Which of 15 crystals that contain gallium has a minimum optical phonon frequency of 70 cm⁻¹, within 3 cm⁻¹? Candidates are calculated one after another with AM05 in SIESTA 5.4.2.

From previous calculations, the volume per atom is available for each candidate. These values are given below.

```
candidate   structure  volume per atom (Å³)
YGaP2           P-4m2                 25.37
GaTlAsP          Pmm2                 25.41
AlGaInAs3        P3m1                 24.94
AlGaIn2Sb4      P-42m                 32.30
Ga2CdO4           I-4                 14.47
GaBSbAs          P3m1                 19.92
Ga2BiAs         P-4m2                 27.72
GaCu6Sb          Pmm2                 13.17
ZnGa4          P4/nbm                 17.75
GaIn2Sb3         P3m1                 33.38
Na2AlGaS4         I-4                 22.94
Ga2AsP            R3m                 21.80
Ga2InSb3         Imm2                 31.09
Sc2GaInSe6      P-3m1                 25.92
Ga2CS             R3m                 16.15
```

Earlier results for crystals that contain gallium show that those with a larger volume per atom mostly have a lower minimum optical phonon frequency. This is used to guide the choice of candidates.

1. A minimum optical phonon frequency of 47 cm⁻¹ is obtained for Ga2BiAs, the first candidate.
2. This is too low, so a crystal with a smaller volume per atom is taken next: Ga2AsP, with 21.80 Å³. It gives 71 cm⁻¹.

This crystal is therefore the one that was sought, and the search ends.